Which of 15 crystals that contain oxygen has a density of states near the Fermi level of 1.901 states/eV per atom, to within 0.030 states/eV per atom? I answer it with LDA in GPAW 26.7.0, one candidate after another. The table below lists the volume per atom of each candidate from earlier calculations.

```
candidate,structure,volume per atom (Å³)
CuO,P4_2/mmc,10.367
CaNbSO2,P4/mmm,15.022
CdCuO2,P3m1,12.873
CuO,wurtzite,10.633
Cu2SiO4,I-42m,10.686
ZnCoO2,P-6m2,10.656
TiVPb2O6,P4/mmm,11.404
CoO,rock salt,8.515
NbO2,fluorite,9.745
MgCuO2,P-6m2,10.440
KLaNb2O6,I-42m,12.387
Ca2FeCoO6,Fm-3m,9.882
AuO2,I4_1/amd,13.657
Ba2TiTaO6,P4/mmm,12.795
CoPt3O6,Cmmm,10.571
```

For crystals that contain oxygen, earlier results show the density of states near the Fermi level mostly falling as the volume per atom rises. I use this to pick the next candidate.

The first candidate is MgCuO2, with a density of states near the Fermi level of 0.428 states/eV per atom. That is too low, so I take a crystal with a smaller volume per atom next: CoO, whose volume per atom is 8.515 Å³. It gives 1.886 states/eV per atom. This meets the target 1.901 states/eV per atom within the tolerance, and the search ends with this crystal.